Selecting a crystal with a target minimum direct gap from crystals of space group R-3m

We searched 10 crystals of space group R-3m for a crystal whose minimum direct gap equals 0.749 eV to within 0.060 eV, calculating one candidate at a time with r2SCAN+rVV10 in VASP. These calculations were performed on structures previously relaxed with PBE. Known values of the mean atomic mass for all candidates were as follows.

```
candidate   mean atomic mass (u)
Y3Sc2N5                    42.67
Y6ScInN8                   50.33
Si5GeN8                    23.22
Y2Sc5N7                    35.76
Sc8AlInN10                 32.08
CdPb3S4                   107.78
MgZrN2                     35.89
Hf5SiN8                    73.76
ZnPbS2                     84.17
Pb2SeS                    131.36
```

For crystals of space group R-3m, previous results indicated that a higher mean atomic mass was mostly accompanied by a smaller minimum direct gap. This trend was used to choose the next candidate.

1. The search began with Y2Sc5N7, which gave 1.089 eV.
2. The result was too high, so a crystal with a higher mean atomic mass was chosen next: Y6ScInN8, with a mean atomic mass of 50.33 u. It gave 1.274 eV.
3. For Y6ScInN8, the value moved away from the target in spite of the rule of thumb. Other factors besides the mean atomic mass evidently played a role, and further candidates were calculated. Since the value exceeded the target, the next candidate had a higher mean atomic mass. This was Hf5SiN8 (73.76 u), which gave 1.687 eV.
4. With Hf5SiN8, the value departed from the target, contrary to the guide. Since the mean atomic mass was evidently not the only influence, more candidates were tried. As the last result was too high, the search moved to a higher mean atomic mass and took Pb2SeS (131.36 u), giving 0.707 eV.

This crystal met the requirement, and the search ended after four runs.